The task is to find the thickness of a film with (001) faces at which Na3AsS4 (P-42_1c) has an ionisation energy of 5.93 eV, within 0.01 eV, using PBEsol calculations in VASP. These values rest on structures that had already been relaxed with a different method, PBE. Here the choice is restricted: a run can be set up at 7.2, 10.8, 14.4 and 18 Å, but nowhere else.

To begin with, a calculation at 18 Å yields 5.90 eV.

A shortfall at the very edge of the range tells us where not to look. The search therefore continues on the one remaining side with 14.4 Å, which returns 5.93 eV.

That meets the target within the tolerance, so no further runs are needed.